Goal: find which of 13 aluminium-doped crystals has a substitution energy of 0.544 eV, within 0.100 eV. Candidates are calculated one at a time with PET-OMAD-S in UPET. The table lists the change in volume per atom of each candidate as obtained in earlier calculations.

```json
[
  {"candidate": "Pt3Pb", "crystal structure": "Cu3Au type", "defect": "Al-doped, cell of 32 atoms", "change in volume (%)": -1.6},
  {"candidate": "TaWSi2Ge2", "crystal structure": "Amm2", "defect": "Al-doped, cell of 36 atoms", "change in volume (%)": 0.0},
  {"candidate": "AgAu2Sn", "crystal structure": "P-6m2", "defect": "Al-doped, cell of 32 atoms", "change in volume (%)": -1.4},
  {"candidate": "Ti3Co3SiGe2", "crystal structure": "P-6", "defect": "Al-doped, cell of 27 atoms", "change in volume (%)": 0.2},
  {"candidate": "Cd4Te3Se", "crystal structure": "Pm", "defect": "Al-doped, cell of 32 atoms", "change in volume (%)": -0.7},
  {"candidate": "Mo5Si3", "crystal structure": "I4/mcm", "defect": "Al-doped, cell of 48 atoms", "change in volume (%)": 0.3},
  {"candidate": "ZrB2", "crystal structure": "P6/mmm", "defect": "Al-doped, cell of 24 atoms", "change in volume (%)": 4.7},
  {"candidate": "Si4Ge2SnC3", "crystal structure": "R3m", "defect": "Al-doped, cell of 30 atoms", "change in volume (%)": -0.1},
  {"candidate": "TaGa3", "crystal structure": "I4/mmm", "defect": "Al-doped, cell of 36 atoms", "change in volume (%)": 0.0},
  {"candidate": "Ge3Sn3N8", "crystal structure": "Pm", "defect": "Al-doped, cell of 28 atoms", "change in volume (%)": -2.2},
  {"candidate": "Sc3InN4", "crystal structure": "C2/m", "defect": "Al-doped, cell of 48 atoms", "change in volume (%)": -1.5},
  {"candidate": "Cd2SnSeS2", "crystal structure": "I4mm", "defect": "Al-doped, cell of 30 atoms", "change in volume (%)": -1.8},
  {"candidate": "Au5Sn", "crystal structure": "R32", "defect": "Al-doped, cell of 24 atoms", "change in volume (%)": -1.6}
]
```

Among aluminium-doped crystals, a larger change in volume per atom has mostly gone with a higher substitution energy in earlier results, and the choice follows this.

1. Starting with Al-doped Cd2SnSeS2, we obtain a substitution energy of -1.089 eV.
2. Below target. The next candidate, Al-doped TaWSi2Ge2, has a larger change in volume per atom of 0.0 % and gives -0.113 eV.
3. The value falls short, so we choose a larger change in volume per atom. Al-doped Mo5Si3, with 0.3 %, gives 0.797 eV.
4. Above target. The next candidate, Al-doped Ti3Co3SiGe2, has a smaller change in volume per atom of 0.2 % and gives 0.572 eV.

The target of 0.544 eV is met, and the search ends with this crystal.